### MgAl2C2 (P-3m1): adjusting pressure to reach a set mean nearest-neighbour distance

Goal: a mean nearest-neighbour distance of 2.102 Å (within 0.002 Å) for MgAl2C2 (P-3m1), reached by changing the pressure. Calculations were done with PET-OMat-S in UPET. Runs were only possible at 0, 2, 4 and 8 GPa.

We started at 0 GPa, which gave 2.111 Å. Because pressure usually brings the atoms closer together and the last result was too high, the next setting followed directly: 4 GPa. Its run gave 2.093 Å.

From a linear estimate through the last two runs, the target lay at about 2.0 GPa. We ran the nearest available setting, 2 GPa, and got 2.102 Å. It lay within the tolerance, and the search stopped there.